The distance to the site's neighbours of WMoC2 (Pmm2) is to be brought to 2.1861 Å, within 0.0060 Å, by adjusting the share of C replaced by P. Each setting is calculated with PBEsol using GPAW 26.7.0. Calculations are available only at the following settings: 0, 6.25, 12.5 and 25 %.

Starting at 12.5 %, the result is 2.3045 Å. That exceeds the target, but one point alone does not indicate which way to go. A second run at 6.25 % gives 2.2991 Å. This is closer, but not yet close enough, so 0 % is tried next, further in the same direction. It gives 2.1840 Å. This value is acceptable, being within the tolerance, and the search concludes with three runs in all. By interpolation, the value would be exactly 2.1861 Å at about 0.11 %.